It was to be found at which biaxial strain in the (0001) plane the volume per atom of Ti4AlN3 (P6_3/mmc) comes to 10.950 Å³, within 0.030 Å³. For this, calculations were run with PBEsol in VASP. No runs can be made at settings other than -1.6, -0.8, 0, +0.8 and +1.6 %.

A first run was made at 0 % and gave 11.068 Å³. The run so far gave a value that is too high, and stretching a crystal usually gives it more volume. This points towards -1.6 %, which was run next and gave 10.817 Å³.

By a linear estimate through the last two runs, about -0.75 % would be needed. At -0.8 %, the nearest setting available, 10.947 Å³ was obtained. This lies within the tolerance, and the search was stopped after three runs.